**A target mean nearest-neighbour distance among crystals of space group R-3m that contain silicon**

The aim is to find which of 14 crystals of space group R-3m that contain silicon has a mean nearest-neighbour distance of 2.600 Å, within 0.020 Å. The mean nearest-neighbour distance is calculated for one candidate at a time with PBE in VASP.

The mean atomic mass is already known for each candidate and is listed in the table below.

```
candidate   mean atomic mass (u)
ZrVSi2                      49.6
InFe2Co4Si                  61.3
Co4RuSi10                   41.2
TaWSi2                     105.2
ZrNbSi2                     60.1
Si3Ge                       39.2
CoPdRu2Si8                  49.3
FeCoSi4                     37.9
Si4C                        24.9
NiRuSi4                     45.4
Si5CN8                      18.9
TaVSi2                      72.0
ZrNiSi4                     43.7
ZrSi3N4                     28.9
```

For crystals of space group R-3m that contain silicon, earlier results show that a higher mean atomic mass mostly goes with a larger mean nearest-neighbour distance, and the choice of candidates followed this trend. For the first candidate, ZrVSi2, the result is 2.519 Å. Too low, so a crystal with a higher mean atomic mass is tried: ZrNbSi2, at 60.1 u, which gives 2.610 Å. The result matches the target of 2.600 Å within the tolerance, so this crystal is the one sought.